The task is to find the pressure at which MgZn4S5 (R3m) has a lattice parameter c of 44.93 Å, within 0.20 Å. The runs use LDA in VASP 6.6.1. Only the following settings are available: 0, 4, 8 and 16 GPa.

First run: 0 GPa, giving 46.57 Å.
Because pressure usually shortens the lattice parameters and the current value is too high, the next setting to try is 8 GPa. This yields 45.34 Å.
Not far enough yet. Continuing in the same direction, the run at 16 GPa gives 44.45 Å.
The target of 44.93 Å sits between two neighbouring settings, 8 GPa and 16 GPa. Neither result is within the tolerance. The best available choice is 8 GPa, which gives 45.34 Å. A linear estimate places the target at about 11.7 GPa.